This search looks for the biaxial strain in the (001) plane that gives FeNi (P4/mmm) a mean nearest-neighbour distance of 2.4241 Å, within 0.0008 Å. Each run is a calculation with EAM in LAMMPS 22 Jul 2025. The calculations could be run only at -1, 0, +1 and +2 %.

At 0 %, the first calculation yields 2.4298 Å. That is too high. A single run does not show which way to go, so a second run follows at −1 %. It gives 2.4351 Å. A straight line through the last two runs reaches the target at about +1.1 %. The nearest available setting is +1 %, which gives 2.4243 Å. It lies within the tolerance of the target. No further run is needed.